## Target maximum zone-centre phonon frequency without LO shift of Al3SbAsP (P3m1): determination of the required pressure

Sought is the pressure at which Al3SbAsP (P3m1) has a maximum zone-centre phonon frequency without LO shift of 431.0 cm⁻¹, within 2.0 cm⁻¹. Calculations with PBE in VASP are used. Results can be obtained at 0, 2, 4, 6 and 8 GPa and at no intermediate or additional settings.

Starting at 0 GPa, the result is 406.8 cm⁻¹. The opening run at the outermost setting gave too low a value. The search was accordingly continued on the only side left, with 4 GPa, for which 431.4 cm⁻¹ was obtained. This is within the tolerance, and the search ends.